# Strain along [010] under uniaxial stress and the uniaxial stress of ZnCdTeSe (Pmm2): locating a target value

Find the strain along [010] under uniaxial stress for which the uniaxial stress of ZnCdTeSe (Pmm2) equals 0.552 GPa, within 0.100 GPa. The calculations use PBEsol and run in GPAW 26.7.0. A calculation is possible at -2, -1, +1 and +2 %, but at no other setting.

The first run is at −1 %. It gives −0.565 GPa.

The value so far is too low. We know that more stretching needs more tensile stress. So the next setting is +1 %, on the side this points to. It gives 0.546 GPa. With 0.546 GPa, the run at +1 % meets the target. The search is over after two runs.